The question was at which thickness of a film with (001) faces the surface energy of OsSi (P2_13) reached 2.83 J/m², within 0.02 J/m². It was answered with PET-MAD-S 1.6 calculations in UPET 0.3.1. Runs were available for 4.8, 7.2, 9.6 and 12 Å, and only for these.

The run at 12 Å came first and yielded 3.14 J/m².

Next came 7.2 Å, which gave 2.99 J/m². It was chosen because the first run, made at an extreme setting, had given a value that was too high, leaving settings on one side only.

The direction was right but the target was not yet reached, so a run at 4.8 Å followed, giving 2.82 J/m².

With this the target of 2.83 J/m² was met within the tolerance, and the search stopped.